Determination of the share of O replaced by Te required for a given bulk modulus of SrO (rock salt)

Calculations with PBEsol, carried out in VASP, are used to find the share of O replaced by Te at which SrO (rock salt) has a bulk modulus of 46.2 GPa, to within 2.0 GPa. At settings other than 0, 25, 50, 75 and 100 %, no runs could be done.

A first run is made at 25 %. It gives 57.5 GPa.
The value lies above the target. To establish the direction of change, a further run is made at 0 %, which yields 93.9 GPa.
The direction of the previous step is reversed, and the calculation at 75 % gives 39.1 GPa.
Between 25 % and 75 % the result passes the target. A run at the intermediate setting 50 % gives 45.2 GPa.
The result therefore agrees with the target of 46.2 GPa within the tolerance, and no further run is needed.

All runs of this section are collected in the following table in chronological order.

```
share replaced (%)  bulk modulus (GPa)
25                                57.5
0                                 93.9
75                                39.1
50                                45.2
```